**Which biaxial strain in the (001) plane gives Mn3AgN (P-4m2) the desired density**

The goal is a density of 8.228 g/cm³ for Mn3AgN (P-4m2), within 0.020 g/cm³. We vary the biaxial strain in the (001) plane and calculate with PBEsol in VASP. Calculations are available only at -2, -1, 0, +1 and +2 %.

The first run, at -1 %, gives 8.337 g/cm³. The current result is too high. It is known that stretching a crystal usually lowers its density. The search therefore moves to +1 %, which gives 8.100 g/cm³. A straight line through the last two runs reaches the target at about -0.1 %. The nearest available setting is 0 %. It gives 8.219 g/cm³. It matches the target of 8.228 g/cm³ within the tolerance. No further runs are needed.

Below, the runs appear in the order in which they were carried out.

| strain (%) | density (g/cm³) |
|---|---|
| -1 | 8.337 |
| 1 | 8.100 |
| 0 | 8.219 |